### Target lattice parameter c for NbN (NiAs type): search over share of N replaced by C

At which share of N replaced by C does the lattice parameter c of NbN (NiAs type) come to 5.374 Å, within 0.008 Å? Calculations with PET-OMAD-S in UPET 0.3.1 are used to answer this. Runs can be performed at 0, 33.3, 66.7, 83.3 and 100 %, and at no other setting.

A first calculation at 33.3 % gives 5.442 Å. The result exceeds the target. To establish the direction, a second run is made at 66.7 %. It gives 5.405 Å. The linear estimate from the last two runs is about 95 %. The run is made at 100 %, the nearest available setting, and gives 5.347 Å. Linear estimation from the last two runs places the target near 84 %. The closest available setting, 83.3 %, gives 5.378 Å. This meets the target within the tolerance. In total, four runs were needed.